The longitudinal speed of sound of Nb (bcc) depends on the share of Nb replaced by W. Target: 4.025 km/s, tolerance 0.030 km/s. Each run is a PET-MAD-S 1.6 calculation in UPET. We can run at 25, 50, 75 and 100 % and at no other setting.

At 50 %, the first calculation gives 4.212 km/s.

Above target. We try 75 % to learn which way to move. It gives 4.551 km/s.

A linear estimate puts the target near 36 %. The run at 25 %, the nearest available, gives 4.034 km/s.

The target was 4.025 km/s. This result is within the tolerance, so the search stops.